We sought the share of Cd replaced by Bi at which the distance to the site's neighbours of Cd2Sn2Sb3P (C2) reaches 2.9383 Å, within 0.0040 Å. The distance to the site's neighbours was calculated with LDA in CP2K. Only 0, 8.33, 12.5 and 25 % are available as settings for the runs.

Starting at 25 %, we obtain 2.9695 Å.

The first run, at one end of the range of settings, gave a value above the target. All remaining settings lay on one side of it. We therefore ran 8.33 % next, which gave 2.9371 Å.

This meets the target within the tolerance. The search required two runs.

Interpolated between runs, 2.9383 Å is reached at about 8.95 %.